Task: pick out, from 11 crystals of two elements, one with a maximum zone-centre phonon frequency without LO shift of 247 cm⁻¹ (within 20 cm⁻¹). The maximum zone-centre phonon frequency without LO shift comes from r2SCAN runs in the unnamed code, one crystal per run. Each candidate's bulk modulus is already known from earlier work. Here they are.

| candidate | structure | bulk modulus (GPa) |
|---|---|---|
| MgAg | CsCl type | 70 |
| CuIr2 | I4/mcm | 273 |
| RuO2 | rutile | 286 |
| PdSe2 | Pa-3 | 92 |
| SnC | wurtzite | 138 |
| Ge11Sn | P3m1 | 66 |
| ScAs | rock salt | 92 |
| Zn3Au | Cu3Au type | 116 |
| SrCd4 | I4/mmm | 43 |
| VN | WC type | 357 |
| MgO | rock salt | 167 |

Earlier results for crystals of two elements show a pattern. Those with a higher bulk modulus mostly have a higher maximum zone-centre phonon frequency without LO shift. This guides our choice.

Start with MgAg. The calculated maximum zone-centre phonon frequency without LO shift is 205 cm⁻¹. This is below the target. Next comes PdSe2, whose bulk modulus is higher: 92 GPa. It gives 230 cm⁻¹. So this crystal is the one sought. We stop here.